## Finding the share of Cl replaced by Br that gives NaCl (rock salt) a chosen density

For NaCl (rock salt), we search for the share of Cl replaced by Br that brings the density to 2.24 g/cm³, allowing a deviation of 0.05 g/cm³. All runs use PBEsol in VASP 6.6.1. Only the following settings are available for runs: 0, 25, 50, 75 and 100 %.

We begin at 25 % and obtain 2.52 g/cm³.
Too high, but a single point says nothing about the slope. We therefore run at 50 %, which gives 2.80 g/cm³.
Wrong direction. A run at 0 %, on the other side, yields 2.22 g/cm³.
Since this is within the tolerance, the search is finished after three runs.